The target is a lattice parameter c of 15.90 Å for GeSnCS (R3m), within 0.09 Å. The setting to vary is pressure. Each run uses PBEsol in GPAW. The settings at which a calculation may be performed are restricted to 0, 4, 8 and 16 GPa.

The search begins at 4 GPa. There the value is 15.63 Å.

So far the result was too low. It is known that pressure usually shortens the lattice parameters. That pointed to 0 GPa as the next setting. The run gave 16.07 Å. Here the search stops without success. The results for 0 GPa and 4 GPa lie on either side of 15.90 Å. No setting sits between these two. Neither result falls within the tolerance. Of the two, 0 GPa is closer, giving 16.07 Å. A linear estimate places the target near 1.5 GPa.